Using UPET with PET-OMat-S, we go through 11 crystals of space group Pm, one at a time, to find a transverse speed of sound of 1.8 km/s within 0.1 km/s.

The table below lists the mean nearest-neighbour distance for every candidate, taken from earlier calculations.

| candidate | mean nearest-neighbour distance (Å) |
|---|---|
| NiPt3Si4 | 2.39 |
| Al2Co5Cu3 | 2.46 |
| CoPt2RuSi4 | 2.39 |
| Ni2CuAg3Sn2 | 2.70 |
| Nb3VB4 | 2.11 |
| Co2Ni2SiGe | 2.33 |
| Y2Sc5InN8 | 2.28 |
| Ni3IrSi4 | 2.32 |
| Al2GaInSbAs3 | 2.56 |
| Co2PdRuGe4 | 2.41 |
| Co2AuPdGe4 | 2.43 |

We let earlier results for crystals of space group Pm guide the choice. In those, the ones with a larger mean nearest-neighbour distance mostly have a lower transverse speed of sound.

First up is Y2Sc5InN8. Its transverse speed of sound is 4.8 km/s.

We need to come down, so we try a larger mean nearest-neighbour distance: Ni2CuAg3Sn2 at 2.70 Å, which gives 1.3 km/s.

The value falls short, so we look for a smaller mean nearest-neighbour distance. Al2GaInSbAs3 has 2.56 Å and gives 2.6 km/s.

This search ends without a hit. The guiding rule, together with the three runs made, suggests a mean nearest-neighbour distance somewhere from 2.56 Å to 2.70 Å, yet every candidate left to try sits outside that range. The nearest value came from Ni2CuAg3Sn2, at 1.3 km/s.